### Maximum zone-centre phonon frequency without LO shift of crystals of three elements: search for a target value

The aim was to find which of 10 crystals of three elements had a maximum zone-centre phonon frequency without LO shift of 433 cm⁻¹, within 20 cm⁻¹. The maximum zone-centre phonon frequency without LO shift was calculated for one candidate at a time with PET-OMat-S in UPET 0.3.1.

The candidates, with their mean nearest-neighbour distance from earlier calculations, were as follows.

<table>
<tr><th>candidate</th><th>structure</th><th>mean nearest-neighbour distance (Å)</th></tr>
<tr><td>Si3Sn2C5</td><td>P3m1</td><td>1.96</td></tr>
<tr><td>YGa2N3</td><td>C2/c</td><td>2.11</td></tr>
<tr><td>Hg3TeS2</td><td>I-4m2</td><td>2.66</td></tr>
<tr><td>Ga2SbAs</td><td>Pmn2_1</td><td>2.54</td></tr>
<tr><td>TiCo4Mo</td><td>F-43m</td><td>2.47</td></tr>
<tr><td>CaSn2Pb</td><td>P4/mmm</td><td>3.38</td></tr>
<tr><td>TiNbC2</td><td>P6_3mc</td><td>2.10</td></tr>
<tr><td>SiGeSn2</td><td>P-4m2</td><td>2.65</td></tr>
<tr><td>Ge5TeSe4</td><td>C2/m</td><td>2.80</td></tr>
<tr><td>SiGe5P8</td><td>Pm</td><td>2.33</td></tr>
</table>

The choice was guided by earlier results for crystals of three elements, in which a larger mean nearest-neighbour distance mostly went with a lower maximum zone-centre phonon frequency without LO shift. For Ge5TeSe4, the first candidate, the maximum zone-centre phonon frequency without LO shift came out as 155 cm⁻¹. This was too low, so a crystal with a smaller mean nearest-neighbour distance came next: SiGe5P8, whose mean nearest-neighbour distance was 2.33 Å. It gave 485 cm⁻¹. A straight line through the last two results put the target at a mean nearest-neighbour distance of about 2.40 Å. Of the candidates left, TiCo4Mo came nearest, at 2.47 Å, and gave 377 cm⁻¹. The search ended without a match. From the results so far and the rule that guided the search, the wanted crystal was expected to have a mean nearest-neighbour distance between 2.33 Å and 2.47 Å, but none of the untried candidates fell in that range. The closest result was that of SiGe5P8, at 485 cm⁻¹.